Among 12 crystals that contain caesium, we want one whose refractive index comes to 1.93, within 0.02. The calculations use r2SCAN in the unnamed code, one candidate at a time.

Earlier calculations give us the band gap of every candidate, listed here:

```json
[
  {"candidate": "Cs4TiGeCl12", "structure": "R-3m", "band gap (eV)": 2.57},
  {"candidate": "Cs2ZrI6", "structure": "Fm-3m", "band gap (eV)": 2.10},
  {"candidate": "CsMgBr3", "structure": "P6_3/mmc", "band gap (eV)": 4.94},
  {"candidate": "CsKAgSbCl6", "structure": "F-43m", "band gap (eV)": 1.61},
  {"candidate": "ThCs2F6", "structure": "P-62m", "band gap (eV)": 7.02},
  {"candidate": "Cs4Sn4BrCl11", "structure": "Pm", "band gap (eV)": 3.37},
  {"candidate": "Cs2PtCl3F3", "structure": "Fmm2", "band gap (eV)": 2.36},
  {"candidate": "Cs4Au6S5", "structure": "P31m", "band gap (eV)": 2.56},
  {"candidate": "Cs2Pb2O3", "structure": "R-3m", "band gap (eV)": 1.64},
  {"candidate": "Cs2Sn2Br5Cl", "structure": "Pmc2_1", "band gap (eV)": 2.84},
  {"candidate": "Cs2LiLaCl6", "structure": "Fm-3m", "band gap (eV)": 5.19},
  {"candidate": "Cs2ZrF6", "structure": "Fm-3m", "band gap (eV)": 7.89}
]
```

For crystals that contain caesium, a larger band gap mostly goes with a lower refractive index, as earlier results show. That helps us decide which candidate to try.

Our first candidate, Cs2LiLaCl6, gives 1.67.

The value is below the target. We move to a smaller band gap and pick Cs4Au6S5, with 2.56 eV, which gives 2.03.

Following a straight line through the two latest results, we want a band gap near 3.29 eV. Cs4Sn4BrCl11, with 3.37 eV, is the closest one left. It gives 1.85.

With a straight line through the last two results, the target should be at a band gap of about 3.01 eV. Nearest to that among the rest is Cs2Sn2Br5Cl, at 2.84 eV, which gives 1.93.

We have found our crystal, so the search is finished.